**Finding a target density among crystals that contain copper**

Among 10 crystals that contain copper, we looked for one with a density of 2.95 g/cm³, within 0.20 g/cm³. The density was calculated with r2SCAN-L in VASP, candidate by candidate.

The table below lists the known mean atomic mass of each candidate.

```json
[
  {"candidate": "Cu2SiS3 (Cmc2_1)", "mean atomic mass (u)": 41.89},
  {"candidate": "CaCu2Sn2 (Cmcm)", "mean atomic mass (u)": 80.92},
  {"candidate": "FeCu (P4/mmm)", "mean atomic mass (u)": 59.70},
  {"candidate": "CuCSN (R3m)", "mean atomic mass (u)": 30.41},
  {"candidate": "MgCu3O4 (Pm-3m)", "mean atomic mass (u)": 34.87},
  {"candidate": "Al2Cu (I4/mcm)", "mean atomic mass (u)": 39.17},
  {"candidate": "Cu3AgPt2 (P3m1)", "mean atomic mass (u)": 114.78},
  {"candidate": "Cu3AsSeS3 (R3m)", "mean atomic mass (u)": 55.09},
  {"candidate": "CuPN2 (I-42d)", "mean atomic mass (u)": 30.63},
  {"candidate": "La2CuO4 (I4/mmm)", "mean atomic mass (u)": 57.91}
]
```

For crystals that contain copper, earlier data linked mean atomic mass and density. A higher mean atomic mass mostly came with a higher density. That guided which candidate we tried.

1. We started with Cu3AsSeS3. It gave 4.75 g/cm³.
2. The result was above the target. We chose Al2Cu, whose mean atomic mass was lower at 39.17 u. It gave 4.51 g/cm³.
3. Above the target. A crystal with a lower mean atomic mass was needed. We took CuCSN (30.41 u), which gave 2.96 g/cm³.

This was the one. It met the target of 2.95 g/cm³, and the search ended after three runs.